Goal: find the biaxial strain in the (110) plane at which SrNbO3 (cubic perovskite) has a mean nearest-neighbour distance of 2.1654 Å (±0.0020 Å). All runs used PBEsol in VASP. Runs are only available at -2.25, -1.5, -0.75 and 0 %.

Starting at −1.5 %: 2.1545 Å.
Stretching a crystal usually moves its atoms apart. With the current value too low, that points to −0.75 %, and the run there gives 2.1649 Å.
That is within the tolerance, so the search stops here.